## Pb4Te2SeS (Pmm2): volume per atom against biaxial strain in the (001) plane

Which biaxial strain in the (001) plane brings the volume per atom of Pb4Te2SeS (Pmm2) to 31.4 Å³? We accept results within 0.1 Å³. Each run is done with UPET at the PET-MAD-S 1.6 level. The list of possible settings is fixed: -1.6, -0.8, 0, +0.8 and +1.6 %. Runs at other settings are not possible.

Run 1 is at 0 % and gives 31.7 Å³. So far the result is too high. From physics, stretching a crystal usually gives it more volume. The next setting is chosen on the side this points to. −1.6 % gives 31.1 Å³. A linear estimate from the last two points puts the target near −0.80 %. We run −0.8 %, the closest setting. It gives 31.4 Å³. That is close enough to 31.4 Å³. We stop after three runs.

This table gathers all runs described so far. Each row is one run, in order.

```
strain (%)  volume per atom (Å³)
0                           31.7
−1.6                        31.1
−0.8                        31.4
```